Search over share of Pt replaced by Co for a target net spin moment per atom of FeNiPt2 (Pmm2)

The task was to determine at which share of Pt replaced by Co FeNiPt2 (Pmm2) has a net spin moment per atom of 1.541 μB to within 0.020 μB. I answered it with PBEsol runs in VASP. I can only run calculations at the following settings: 0, 25, 50, 75 and 100 %.

At 50 %, the first result was 1.321 μB. The value is below the target. To find the direction, I tried 100 %, which gave 1.550 μB. The result lies within the tolerance of the target, so no further runs are needed. Interpolating between the runs, exactly 1.541 μB would be reached at about 98.0 %.